For InN (wurtzite), we look for the shear strain between [11-20] and [1-100] at which the minimum direct gap equals 0.67 eV within a tolerance of 0.01 eV. The answer is found by running HSE06 calculations in the unnamed plane-wave code at several settings. Calculations in this data set can be run only at 0, +1.5, +3 and +4.5 %, and no intermediate settings are available.

The initial run is made at 0 % and gives 0.73 eV.

The search began at one end of the settings, where the result turned out too high. Only one direction was left open after that, and the following run, at +3 %, gave 0.67 eV.

This is within the tolerance of the target, so the search ended here after two runs.